Target: a volume per atom of 10.5 Å³, within 0.4 Å³, among 14 crystals that contain zirconium. Each candidate is calculated with PBEsol in VASP 6.6.1, one after the other.

For all candidates, the mean atomic mass is known beforehand:

```
candidate            structure  mean atomic mass (u)
Zr3SnO8                   Immm                    43
Zr4ZnPt                   C2/m                   104
ZrSi4GeN8                F-43m                    28
Zr2BC                    P-3m1                    51
BaZr3O6                    R32                    51
PbZrO3        cubic perovskite                    69
ZrZn3               Cu3Au type                    72
Zr2HfCN2                 P-3m1                    67
Zr4AlSn                  P-6m2                    85
Zr2ZnPbO6               P4/mmm                    55
ZrBr2                 fluorite                    84
Zr3Hf3Si2O16              F222                    47
Zr3Si5Ge4C4                 Pm                    47
Li2ZrTeO6                   R3                    33
```

In crystals that contain zirconium, the volume per atom is mostly larger when the mean atomic mass is higher, as earlier results show. The search uses this trend to pick candidates.

Calculation of PbZrO3 comes first and gives 14.2 Å³. The result is too high, so the next candidate has a lower mean atomic mass: Zr2BC, with 51 u. It gives 13.5 Å³. The result lies above the target. Next is Li2ZrTeO6, whose mean atomic mass of 33 u is lower, and the calculation gives 10.7 Å³. This crystal meets the target of 10.5 Å³, found after three runs.